This search looks among 11 crystals that contain copper for one with a Young's modulus of 28.5 GPa, within 4.0 GPa. Candidates are calculated one by one with r2SCAN in GPAW. For each candidate, earlier calculations provide the volume per atom. These values are given in the table.

<table>
<tr><th>candidate</th><th>structure</th><th>volume per atom (Å³)</th></tr>
<tr><td>NbCu</td><td>P4/mmm</td><td>14.8</td></tr>
<tr><td>NaCuSe</td><td>P4/nmm</td><td>18.8</td></tr>
<tr><td>AlGaCu</td><td>half-Heusler</td><td>15.7</td></tr>
<tr><td>Li2CuPb</td><td>F-43m</td><td>16.4</td></tr>
<tr><td>Cu2HgI4</td><td>I-42m</td><td>33.8</td></tr>
<tr><td>CuCl</td><td>zinc blende</td><td>19.4</td></tr>
<tr><td>NaCuAs</td><td>P6_3/mmc</td><td>20.3</td></tr>
<tr><td>ScCu</td><td>CsCl type</td><td>17.0</td></tr>
<tr><td>CuBr</td><td>zinc blende</td><td>22.8</td></tr>
<tr><td>Cu2HgCl4</td><td>I-42m</td><td>24.0</td></tr>
<tr><td>CuI</td><td>zinc blende</td><td>27.7</td></tr>
</table>

Earlier results for crystals that contain copper show a trend. Those with a larger volume per atom mostly have a lower Young's modulus. We use this to guide the choice. The search begins with Li2CuPb. Its Young's modulus is 73.4 GPa. The result is above the target. The next choice is CuBr, with a larger volume per atom of 22.8 Å³. It gives 29.8 GPa. This matches the target of 28.5 GPa. The search stops with this crystal.